# A search among crystals that contain iron for a prescribed density of states near the Fermi level

The aim is to identify, from 11 crystals that contain iron, a crystal whose density of states near the Fermi level equals 0.469 states/eV per atom with a tolerance of 0.020 states/eV per atom. Candidates are calculated one after another with PBE in Quantum ESPRESSO.

The table below lists the previously known mean atomic mass of each candidate.

| candidate | mean atomic mass (u) |
|---|---|
| FeNiP (P-62m) | 49 |
| FeNiPt (Imm2) | 103 |
| FeMoB8 (C2/m) | 24 |
| FeCo2Ni (P4/mmm) | 58 |
| FeNi3PdPt3 (P-4m2) | 115 |
| La2FeCoO6 (P4/mmm) | 49 |
| FeCo2Te4 (C2/m) | 98 |
| FePdAs (P-62m) | 79 |
| FeNi2Pt (P3m1) | 92 |
| ZrFePd (Imma) | 84 |
| NaScFe2O4 (P4/mmm) | 30 |

Among crystals that contain iron, previous calculations show that a higher mean atomic mass generally accompanies a higher density of states near the Fermi level. The selection is informed by this correlation. The search starts with FeNiP, yielding 0.635 states/eV per atom. As this exceeds the target, a crystal with a lower mean atomic mass is chosen next: NaScFe2O4, with 30 u, which gives 0.474 states/eV per atom. The target is reproduced within the tolerance, and this crystal is accordingly selected.